Which of 12 crystals that contain yttrium has a transverse speed of sound of 4.44 km/s, within 0.10 km/s? We compute the transverse speed of sound one candidate at a time with LDA in CP2K.

From earlier calculations, the candidates have the following mean nearest-neighbour distances:

| candidate | structure | mean nearest-neighbour distance (Å) |
|---|---|---|
| YInAg2S4 | I-4 | 2.478 |
| YN | rock salt | 2.408 |
| YIn3 | Cu3Au type | 3.191 |
| YGaO3 | R3c | 1.989 |
| YAlO3 | Imma | 1.934 |
| YGaN2 | P3m1 | 2.009 |
| YInO3 | R3c | 2.139 |
| YAl3 | Cu3Au type | 2.953 |
| YSb | rock salt | 3.028 |
| YGa3 | Cu3Au type | 2.947 |
| LaYS3 | P3m1 | 2.742 |
| YAlN2 | R-3m | 2.183 |

Earlier results show that, for crystals that contain yttrium, the transverse speed of sound is mostly lower when the mean nearest-neighbour distance is larger. This guides which candidate comes next.

We start with YInAg2S4, which gives 1.36 km/s. Below the target, hence YAlO3 next, whose mean nearest-neighbour distance of 1.934 Å is smaller. Result: 4.45 km/s. This lies close enough to the target of 4.44 km/s, which makes this crystal the answer.